### Which of the crystals of space group P2/m has the wanted volume per atom

We seek, among 10 crystals of space group P2/m, a crystal whose volume per atom is 9.24 Å³, to within 0.40 Å³. Candidates are calculated one after another with LDA in SIESTA.

The mean atomic mass of every candidate is already known. The table lists it.

| candidate | mean atomic mass (u) |
|---|---|
| Al2CuPt | 78.15 |
| NbW2MoSi8 | 65.10 |
| FeCo2Pt | 92.20 |
| VMo3N4 | 49.35 |
| TaMoSe4 | 98.80 |
| Sn2Pb2P2BrCl | 103.64 |
| CoNi2Cu | 59.97 |
| TaW2MoSi8 | 72.44 |
| VW2MoSi8 | 61.60 |
| MgAl | 25.64 |

The choice is guided by a trend seen in earlier results for crystals of space group P2/m. In these, the volume per atom is mostly larger where the mean atomic mass is higher.

For Al2CuPt, the first candidate, the calculation yields 13.61 Å³. Too high a result points to a crystal with a lower mean atomic mass. The choice is CoNi2Cu, with 59.97 u. It yields 10.20 Å³. The straight line through the previous two results points to a mean atomic mass of about 54.85 u. The nearest candidate left is VMo3N4, whose mean atomic mass is 49.35 u. The result is 9.35 Å³. This value is close enough to the target of 9.24 Å³. The search among the crystals ends here.